This section determines the pressure at which Sr2TiO4 (I4/mmm) attains a lattice parameter a of 3.8074 Å, within 0.0080 Å, using PET-OMAD-S calculations carried out in UPET 0.3.1. Calculations are available at 0, 5, 10 and 15 GPa and at no other settings.

The search opens with a run at 5 GPa, which gives 3.8243 Å. It is known that pressure usually shortens the lattice parameters. Given a value that is too high, the search turns to 15 GPa, where the result is 3.7529 Å. With the target between the values at 5 GPa and 15 GPa, the next setting is 10 GPa, lying between these two. The result is 3.7862 Å. Both 5 GPa and 10 GPa, adjacent in the list of settings, give results on opposite sides of the target of 3.8074 Å, and neither is close enough. The nearer is 5 GPa, with 3.8243 Å. Interpolating linearly between them gives about 7.2 GPa.

In the table below, the runs are listed once more, in the order in which they were performed.

| pressure (GPa) | a (Å) |
|---|---|
| 5 | 3.8243 |
| 15 | 3.7529 |
| 10 | 3.7862 |